# Finding the pressure at which GaAlP2 (P3m1) reaches a target mean nearest-neighbour distance

At which pressure does the mean nearest-neighbour distance of GaAlP2 (P3m1) reach 2.3849 Å, within 0.0010 Å? I answer this with PW91 calculations in GPAW 26.7.0. Available settings: 0, 0.5, 1, 1.5 and 2 GPa. Calculations at other settings are not possible.

Run one, at 2 GPa: 2.3690 Å. The value so far is too low. Since pressure usually brings the atoms closer together, I moved to 1 GPa, which gives 2.3780 Å. A straight line through the last two runs reaches the target at about 0.23 GPa. The nearest available setting is 0 GPa, which gives 2.3875 Å. Drawing a straight line through the last two results puts the target near 0.27 GPa. At 0.5 GPa, the nearest setting, I obtain 2.3827 Å. Outcome: no suitable setting. 0 GPa and 0.5 GPa are neighbouring settings whose results enclose 2.3849 Å, but each misses the tolerance. Best of the two is 0.5 GPa (2.3827 Å). By linear interpolation the target would be met at about 0.27 GPa.

Below are the runs described above, listed from first to last.

| pressure (GPa) | mean nearest-neighbour distance (Å) |
|---|---|
| 2 | 2.3690 |
| 1 | 2.3780 |
| 0 | 2.3875 |
| 0.5 | 2.3827 |